There are 15 candidates, all crystals that contain magnesium. The goal is a Young's modulus of 339 GPa, with a tolerance of 10 GPa. Calculations use PET-MAD-S 1.6+D3(BJ) in UPET 0.3.1, one crystal at a time.

The table lists the volume per atom for each candidate. The values come from earlier calculations.

| candidate | structure | volume per atom (Å³) |
|---|---|---|
| MgZn4Se2S3 | R3m | 21.11 |
| Mg3ZnI8 | P-3m1 | 33.16 |
| MgS | rock salt | 17.33 |
| MgAg2GeTe4 | Ama2 | 31.35 |
| MgHgS2 | P-4m2 | 23.94 |
| Mg2SiGeN4 | Pc | 11.05 |
| MgCdHgS3 | P3m1 | 24.34 |
| Mg5Hg2Te6Se | Imm2 | 32.44 |
| MgSbSe3 | R-3 | 25.85 |
| MgGeN2 | R-3m | 9.23 |
| MgBeHgS3 | P3m1 | 20.49 |
| Mg2Cd2TeSeS2 | Pm | 26.73 |
| MgSiO3 | R-3 | 8.67 |
| MgZn2CdTe4 | Pm | 30.71 |
| MgZn3S4 | P3m1 | 20.04 |

For crystals that contain magnesium, volume per atom and Young's modulus tend to move in opposite directions. Earlier results show a larger volume per atom mostly paired with a lower Young's modulus. This steers the choice. MgCdHgS3 is calculated first. It gives 41 GPa. Too low. MgSiO3, with a smaller volume per atom of 8.67 Å³, comes next. It yields 339 GPa. This is the crystal sought. The search ends after two runs.